### Sr2HfSnO6 (I4/m): setting the band gap by changing the biaxial strain in the (001) plane

For Sr2HfSnO6 (I4/m), the biaxial strain in the (001) plane is changed until the band gap is 4.236 eV, within 0.020 eV. All runs are done with PBE in CP2K. All structures come from an earlier relaxation with PBEsol. Only the values -3, -2, -1 and 0 % can be sampled in the calculations.

At -1 %, the first run gives 4.403 eV. The value is too high. A second run, at -2 %, is needed to see which way to go. It gives 4.553 eV.

A straight line through the last two runs reaches the target at about +0.1 %. The nearest available setting is 0 %, which gives 4.248 eV. This value is close enough to the target. The search is complete after three runs.